The aim was to find the biaxial strain in the (001) plane that brings the mean nearest-neighbour distance of AlWO4 (Cmmm) to 1.9063 Å, within a tolerance of 0.0010 Å, on the basis of r2SCAN calculations carried out in VASP. Runs can be carried out only at -0.75, 0, +0.75 and +1.5 %, with no intermediate settings.

The search starts at -0.75 % with a result of 1.8855 Å. It is known that stretching a crystal usually moves its atoms apart. As the value reached so far is too low, the search moves to the side this points to, where 0 % gives 1.8959 Å. A straight line through the last two runs reaches the target at about +0.75 %. The nearest available setting is +0.75 %, which gives 1.9056 Å. This value is within the tolerance, so the search ends after three runs.

The following table gathers the complete set of runs from the preceding discussion, ordered as they were made.

```
strain (%)  mean nearest-neighbour distance (Å)
-0.75                                    1.8855
0                                        1.8959
0.75                                     1.9056
```